### Finding a crystal with a chosen maximum zone-centre phonon frequency without LO shift among crystals of space group C222

The question is which of 10 crystals of space group C222 reaches a maximum zone-centre phonon frequency without LO shift of 296 cm⁻¹, to within 20 cm⁻¹. Each candidate is calculated in turn using MACE-MPA-0 in MACE 0.3.16. The candidates and their known mean atomic masses are listed in the table.

| candidate | mean atomic mass (u) |
|---|---|
| Ge3Sn9O16 | 55.08 |
| Zr3HfO8 | 48.35 |
| Hf2GeO6 | 58.40 |
| Ge2BiSb3Te8 | 124.31 |
| Zr2HfTiSe8 | 86.71 |
| Ge2BiSb3S8 | 69.71 |
| Ge2BiSb3Se8 | 96.52 |
| Ta2NbAl6 | 68.52 |
| Cr2WSi6 | 50.70 |
| Hf2TiRuO8 | 52.83 |

The next candidate was chosen using a trend from earlier results for crystals of space group C222: a higher mean atomic mass mostly goes with a lower maximum zone-centre phonon frequency without LO shift. Ge3Sn9O16 is calculated first, with a result of 546 cm⁻¹. The value lies above the target. The next candidate, Ge2BiSb3S8, has a higher mean atomic mass of 69.71 u and gives 263 cm⁻¹. A straight line through the last two results suggests a mean atomic mass near 68.00 u. Of those remaining, Ta2NbAl6 (68.52 u) is closest, and it gives 337 cm⁻¹. To reach the target of 296 cm⁻¹, the search rule and the values obtained so far call for a mean atomic mass in the range 68.52 u to 69.71 u. The untried candidates all lie outside this range, and for this reason no further runs were made. The best result remains that of Ge2BiSb3S8, 263 cm⁻¹.